This search goes through 10 crystals that contain bismuth until one reaches a formation energy of −1.700 eV/atom within 0.070 eV/atom. Calculations use r2SCAN in VASP, one candidate at a time.

Earlier calculations give the following values of mean nearest-neighbour distance for the candidates.

| candidate | structure | mean nearest-neighbour distance (Å) |
|---|---|---|
| Ge2Bi2Te5 | Cm | 2.8460 |
| ScMnFeBiO6 | R3 | 1.9932 |
| BaNaTiBiO6 | F-43m | 2.1567 |
| Li3Bi | Fm-3m | 2.9102 |
| KSn2BiO6 | P4/mmm | 2.1807 |
| AlBiO3 | R3m | 1.9410 |
| K3Bi | Fm-3m | 3.7247 |
| Sr6GaBiO2 | P4/mmm | 2.7670 |
| NaSn2BiO6 | P4mm | 2.1060 |
| Na2Bi2SO3 | Imm2 | 2.3305 |

For crystals that contain bismuth, earlier results link a larger mean nearest-neighbour distance to a higher formation energy in most cases. This trend guides which candidate is tried next. For AlBiO3, the first candidate, the calculated formation energy is −2.311 eV/atom. That is too low, so a crystal with a larger mean nearest-neighbour distance comes next: KSn2BiO6, with a mean nearest-neighbour distance of 2.1807 Å. It gives −1.676 eV/atom. This crystal meets the target of −1.700 eV/atom within tolerance, so the search stops.